Which of 12 crystals that contain sulfur has a volume per atom of 18.54 Å³, within 0.50 Å³? The volume per atom is calculated with PBE in VASP, one candidate at a time.

Candidates listed with their known mean atomic mass:

```
candidate      structure  mean atomic mass (u)
ZnCd3SeS3           P3m1                  72.2
In8Te6SeS           Cmm2                 112.2
TiNbS4             P-4m2                  44.8
EuTlSeS              R3m                 116.8
Zn4Cd4TeSe3S4         Pm                  75.2
Pb10TeSeS8           P-1                 126.8
ZnHgS2            P6_3mc                  82.5
TiS6N2              Fdd2                  29.8
Sn4TeSeS2          I-4m2                  93.2
LuScS2            P4/mmm                  71.0
Zr3HfS8            P-42m                  59.1
Nd3MnAlS7           P6_3                  61.6
```

The candidates are crystals that contain sulfur. Earlier results for crystals that contain sulfur indicate that a higher mean atomic mass mostly comes with a larger volume per atom, and this guides which candidate is tried.

Starting with Pb10TeSeS8, the calculated volume per atom is 28.21 Å³.

The next candidate, LuScS2, has a lower mean atomic mass of 71.0 u and gives 18.79 Å³.

This crystal is the one sought, and the search ends after two runs.